Target: a formation energy of -0.566 eV/atom, within 0.100 eV/atom, among 10 crystals that contain hafnium. Candidates are calculated sequentially with MACE-MPA-0 in MACE. The candidates and their mean nearest-neighbour distance, as found in earlier calculations, are as follows.

```
candidate,mean nearest-neighbour distance (Å)
Sr3CaHf2Sn2O12 (P-4),2.173
Hf2CoPt3Si4 (C222),2.440
La4Hf3O12 (R-3),2.145
CaHfTiPbO6 (P-42_1m),2.116
HfCoNiSi2 (P4_2/mmc),2.384
HfTaN (Pm),2.188
ZrHfNi4Si4 (Cmmm),2.392
ZrHfCd2O6 (R3),2.128
ZrHfTi2O8 (P2/m),2.111
HfMnB (P-62m),2.338
```

Earlier results for crystals that contain hafnium show that those with a larger mean nearest-neighbour distance mostly have a higher formation energy, and this guides the choice of the next candidate. We begin with ZrHfCd2O6, which gives -2.591 eV/atom. Since the value is too low, HfMnB is tried next because of its larger mean nearest-neighbour distance of 2.338 Å. Its result is -0.606 eV/atom. With this result inside the tolerance, the crystal sought has been found.